### Matching a target mean nearest-neighbour distance within crystals of three elements

The aim is to identify, among 10 crystals of three elements, a crystal with a mean nearest-neighbour distance of 2.817 Å within 0.020 Å, calculating the mean nearest-neighbour distance of one candidate after another with r2SCAN+rVV10 in the unnamed plane-wave code. What is known beforehand is the mean atomic mass of each candidate, as given below.

```
candidate	mean atomic mass (u)
CdPbO2 (P4mm)	87.90
Sb2TeS2 (R-3m)	87.05
ZrGe2O6 (P-31m)	36.94
Al3Ni4Ge (Im-3m)	48.54
BaTiO3 (cubic perovskite)	46.64
AlB2As3 (P3m1)	45.56
TiMoSe4 (P-6m2)	76.62
Ti3Te5Se (R3)	95.62
InCuPd2 (I4/mmm)	97.80
CdAuSb (P4/nmm)	143.71
```

Within crystals of three elements, previous results suggest that a higher mean atomic mass usually comes with a larger mean nearest-neighbour distance, so the mean atomic mass serves as a guide.

The calculation for TiMoSe4, the first candidate, yields a mean nearest-neighbour distance of 2.544 Å.

That is too low, so a crystal with a higher mean atomic mass is chosen next: Ti3Te5Se, whose mean atomic mass is 95.62 u. It gives 2.665 Å.

The value is too low, which points to a higher mean atomic mass. The next choice, InCuPd2 at 97.80 u, yields 2.725 Å.

To bring the result up, a crystal with a higher mean atomic mass is needed, and CdAuSb, with a mean atomic mass of 143.71 u, gives 2.825 Å.

The target of 2.817 Å is met by CdAuSb, at 2.825 Å, after four runs in total.